Searching films with (110) faces that contain antimony for a target surface energy

The goal is a crystal with a surface energy of 0.663 J/m², within 0.030 J/m². The candidates are 12 films with (110) faces that contain antimony. We compute them one after another with PET-MAD-S 1.6 in UPET 0.3.1. Earlier calculations give the mean nearest-neighbour distance of each candidate, as listed below.

| candidate | crystal structure | film | mean nearest-neighbour distance (Å) |
|---|---|---|---|
| CoSbO4(110) | Imma | 8.4 Å | 1.902 |
| GaSb(110) | zinc blende | 8.6 Å | 2.642 |
| ZnSnSb2(110) | I-42d | 4.4 Å | 2.669 |
| Na2Mg2SbAs(110) | Pmma | 9.0 Å | 2.770 |
| YPtSb(110) | half-Heusler | 13.8 Å | 2.785 |
| K3Sb(110) | Fm-3m | 11.9 Å | 3.534 |
| BaZnPdSb2(110) | P4/nmm | 7.1 Å | 2.844 |
| BSb(110) | zinc blende | 7.5 Å | 2.229 |
| InAu3Sb2(110) | I4/mmm | 8.4 Å | 2.769 |
| AlSb(110) | zinc blende | 13.2 Å | 2.661 |
| InSb(110) | zinc blende | 11.5 Å | 2.815 |
| Ba2AgSb(110) | Heusler | 14.8 Å | 3.552 |

In earlier results for films with (110) faces that contain antimony, a larger mean nearest-neighbour distance usually accompanies a lower surface energy. Candidates are chosen with this in mind.

YPtSb(110) is calculated first. The result is 1.200 J/m².

This exceeds the target. The next candidate has a larger mean nearest-neighbour distance. We choose K3Sb(110), with 3.534 Å, which yields 0.270 J/m².

The result is too low. We therefore pick a crystal with a smaller mean nearest-neighbour distance: BaZnPdSb2(110), at 2.844 Å. It gives 0.638 J/m².

The search is complete after three runs, as this crystal meets the target within the tolerance.